The task is to locate the strain along [100] under uniaxial stress for which the transverse strain of Al6Cu2Rh (C2/m) equals -0.71 %, with a tolerance of 0.07 %. All runs use PET-OMat-S in UPET 0.3.1. Calculations are available only at -2, -1, +1 and +2 %, so the question can be answered only for these settings.

The first run, at +1 %, gives -0.35 %.

It is known that a crystal that is stretched in one direction usually shrinks across it. With the current value too high, the search therefore continues at +2 %, where the result is -0.67 %. The result is close enough to the target value of -0.71 %, so the search ends after two runs.